Search over strain along [100] under uniaxial stress for Ti5Nb5Ge6 (Amm2). Target volume per atom: 17.09 Å³ within 0.01 Å³. Each run is a CHGNet 0.3.0 calculation in the chgnet package. The available settings are 0, +1.2, +2.4 and +3.6 %. No others can be run.

At 0 %, the first calculation gives 17.01 Å³. The value so far is too low. It is known that stretching a crystal usually gives it more volume. So the next setting is +2.4 %. It gives 17.18 Å³.

The last two points on a straight line give about +1.1 % for the target. The run goes to +1.2 %, the nearest option, and gives 17.09 Å³. This is close enough. The search is complete after three runs.